Tuning the maximum zone-centre phonon frequency without LO shift of AgCl (rock salt) through the pressure

The aim of this part of the work was to locate the pressure for which the maximum zone-centre phonon frequency without LO shift of AgCl (rock salt) equals 157.74 cm⁻¹ within a tolerance of 3.00 cm⁻¹. The calculations were carried out with PBE+D3(BJ) in VASP. Since runs are possible only at 0, 2, 4, 6 and 8 GPa, the answer is restricted to these values.

An initial calculation at 0 GPa yields 116.11 cm⁻¹. With the first run at the edge of the range giving too low a value, the search could continue in one direction only, and the run at 4 GPa then gave 145.37 cm⁻¹.

Drawing a straight line through the last two points suggests that the target is reached at roughly 5.7 GPa. At the nearest available setting, 6 GPa, the calculation yields 156.62 cm⁻¹. This is close enough to the target of 157.74 cm⁻¹ to fall within the tolerance, which ended the search.